Which of 15 crystals that contain gallium has a band gap of 0.77 eV, within 0.09 eV? We calculate the band gap for one candidate at a time with PBEsol in GPAW 26.7.0. The structures were relaxed beforehand with PBE.

We already have the mean atomic mass for all candidates. The table lists it.

| candidate | mean atomic mass (u) |
|---|---|
| ScAlGaN3 (I4mm) | 30.6 |
| Ga3AlN4 (Pm) | 36.5 |
| AlGaO3 (P6_3/mmc) | 28.9 |
| AlGa2InO6 (P-3m1) | 37.7 |
| GaNiCuPt (F-43m) | 96.8 |
| Ga8Sb3As2P3 (Pm) | 72.9 |
| GaIn3As3P (Amm2) | 83.7 |
| GaGeBiTe4 (I-4m2) | 123.1 |
| Sc2Al3GaN6 (Cm) | 27.1 |
| Al3Ga3In2N8 (Cm) | 39.5 |
| AlGaIn2N4 (Cm) | 47.8 |
| Li4GaTl3Se8 (R3m) | 83.9 |
| GaFeO3 (R32) | 34.7 |
| Ga3SbAsP (P3m1) | 72.8 |
| GaInCu2O4 (P-3m1) | 47.0 |

For crystals that contain gallium, earlier results show that a higher mean atomic mass mostly goes with a smaller band gap. This guides the choice.

1. GaGeBiTe4 is tried first. Its band gap is 0.00 eV.
2. The result falls short of the target, so a lower mean atomic mass is needed. GaNiCuPt has 96.8 u and gives 0.00 eV.
3. That is too low. So we take a crystal with a lower mean atomic mass: Ga3SbAsP, at 72.8 u. It gives 0.00 eV.
4. This lies below the target. We move to a lower mean atomic mass and pick GaInCu2O4 (47.0 u). It gives 0.30 eV.
5. The value is too low. Next comes ScAlGaN3, whose mean atomic mass is lower, at 30.6 u. It gives 0.76 eV.

So this crystal is the one. The search took five runs.